**Locating a prescribed mean nearest-neighbour distance within a set of crystals that contain gallium**

The search covers 14 crystals that contain gallium. The target is a mean nearest-neighbour distance of 2.404 Å with a tolerance of 0.030 Å, and each candidate is calculated singly with r2SCAN in VASP.

The mean atomic mass is already known for every candidate. The table below lists it.

```
candidate           mean atomic mass (u)
GaInSe3 (P6_3/mmc)                    84
AlGa4As3P2 (Cm)                       59
Ga2AsN (R3m)                          57
GaB5As6 (Pmm2)                        48
SmGa3Pd (I-4m2)                       93
AlGa2In5Te8 (C2)                     110
SrAl2GaAs (P3m1)                      57
GaIn4P5 (Imm2)                        68
Li4AlGa3O8 (P1)                       24
YGaAs2 (P-4m2)                        77
GaCuHg2Se3S (P1)                     100
Mn2GaAgSe4 (I-42m)                    75
GaAlP2 (Pmc2_1)                       40
Sc3Al3Ga2N8 (Pm)                      29
```

Among crystals that contain gallium, the mean atomic mass and the mean nearest-neighbour distance mostly rise together, according to earlier results. The search uses this relation.

For the first candidate, Li4AlGa3O8, the mean nearest-neighbour distance is 1.853 Å. Since the result is too low, a candidate with a higher mean atomic mass is chosen. Mn2GaAgSe4 has a mean atomic mass of 75 u and gives 2.481 Å. The last two results define a straight line that meets the target at a mean atomic mass near 69 u. The candidate GaIn4P5, with 68 u, comes closest. The calculation gives 2.479 Å. The target lies below this value. The next crystal should have a lower mean atomic mass, and AlGa4As3P2, at 59 u, is chosen. Its result is 2.392 Å. It meets the target of 2.404 Å within the tolerance. The search ends after four runs.